Sought is the pressure at which VSnS4 (Cmmm) has a mean nearest-neighbour distance of 2.33 Å, within 0.01 Å. Calculations with PBEsol in VASP are used. Only 0, 1.5, 3 and 6 GPa are supported as settings for new runs.

At 3 GPa, a value of 2.35 Å is obtained. It is known that pressure usually brings the atoms closer together. With the current value too high, 6 GPa was therefore chosen next, and 2.33 Å was obtained. Since the target is reached within the tolerance, the search is complete.